Screening crystals that contain germanium for a target minimum direct gap

The task is to find, among 13 crystals that contain germanium, a crystal whose minimum direct gap is 1.68 eV within 0.09 eV. We use PBE+D3 in CP2K and calculate one candidate after the other. For the geometry, we used structures that had already been relaxed with PBEsol. For every candidate, the mean atomic mass is known in advance. Here are the values:

```
candidate     structure  mean atomic mass (u)
Si3Ge3N8            P-6                    30
Si3Ge3N8             R3                    30
Ge2SiN4          P2_1/m                    33
SiGeN2O            P2_1                    29
SiGeSn2O8          Pmmm                    39
Li2GeO3          Cmc2_1                    22
SiGeO4               Pc                    27
SiGe2SnO8            Pm                    35
Zn4Si2GeSnN8         P1                    39
SiGeO4             Cmmm                    27
GeTeO4             Cmmm                    44
BaGe3SnO9         P-6c2                    44
GeC                R-3m                    42
```

For crystals that contain germanium, a higher mean atomic mass mostly goes with a smaller minimum direct gap, according to earlier results. This helps us decide which candidate to try. Our first run is for SiGeSn2O8, which gives 0.94 eV. The result is below the target. We therefore pick a crystal with a lower mean atomic mass, SiGe2SnO8 (35 u), and get 1.61 eV. This is within the tolerance, so this crystal is the one we were looking for.